Target electron affinity of AgCl (wurtzite): scan in thickness of a film with (10-10) faces

Target: electron affinity of AgCl (wurtzite) equal to 3.8 eV (tolerance 0.1 eV). Varied: thickness of a film with (10-10) faces. Method: PBEsol, GPAW. The permitted settings are 3.6, 7.3, 10.9 and 14.5 Å. No other values can be requested.

A first calculation at 14.5 Å gives 5.0 eV.

10.9 Å is run second. The first run used an extreme setting and gave too high a value, which leaves only settings on one side. The value for 10.9 Å is 4.9 eV.

The previous step was too small. Going further, to 7.3 Å, gives 4.8 eV.

The value moved toward the target but did not reach it, so 3.6 Å is tried next. It gives 3.8 eV.

The result matches 3.8 eV within the tolerance. The search ends after four runs.